At what biaxial strain in the (001) plane does AlGaWO6 (P-42_1m) reach a band gap of 1.36 eV, to within 0.01 eV? I run PBE calculations in Quantum ESPRESSO to answer that. Keep in mind that the setup allows -1, -0.5, 0, +0.5 and +1 % and nothing else.

I start at +0.5 % and get 1.39 eV. That is too high, and one run does not tell me which way to go, so I make a second run at -0.5 %. It gives 1.33 eV. Going by a straight line through the last two points, the target lies at about 0.00 %. So I take 0 %, the nearest setting, which gives 1.36 eV. That is within the tolerance, and the search stops here.